A target volume per atom among crystals of space group Imma that contain vanadium

The aim was to find, among 9 crystals of space group Imma that contain vanadium, one whose volume per atom is 16.8 Å³ to within 0.3 Å³, calculating candidates one after another with PBE in GPAW 26.7.0. The table gives the known mean atomic mass of every candidate.

```
candidate  mean atomic mass (u)
ZrVZn                      69.2
ZrVMn                      65.7
ZrVW                      108.7
TaNbV                     108.3
NbVC2                      42.0
NbVMn                      66.3
HfVMn                      94.8
TiVC2                      30.7
TiVMn                      51.2
```

In earlier results for crystals of space group Imma that contain vanadium, the volume per atom was mostly larger where the mean atomic mass was higher. The search uses this as a guide. Starting with HfVMn, we obtain 15.2 Å³. Too low, so a higher mean atomic mass was needed next. ZrVW, with a mean atomic mass of 108.7 u, yields 17.6 Å³. A linear estimate from the last two results points to a mean atomic mass of about 104.1 u. Among those left, TaNbV (108.3 u) is closest, with a result of 16.9 Å³. This lies within the tolerance around the target of 16.8 Å³, so this crystal is the one sought, found after three runs.